Which biaxial strain in the (001) plane gives CoNi2Pt3 (C2/m) a volume per atom of 13.73 Å³, within 0.02 Å³? We address this with SevenNet-l3i5 calculations in SevenNet 0.13.0. Calculations are available only at -1.5, -0.75, 0, +0.75 and +1.5 %.

The first run, at -1.5 %, gives 13.42 Å³. The result to date is too low. The next step follows from the fact that stretching a crystal usually gives it more volume. Setting -0.75 % gives 13.50 Å³. The last two runs define a straight line. This line meets the target at about +1.41 %. We use +1.5 %, the nearest available setting, and obtain 13.72 Å³. It matches 13.73 Å³ within the tolerance. The search ends after three runs.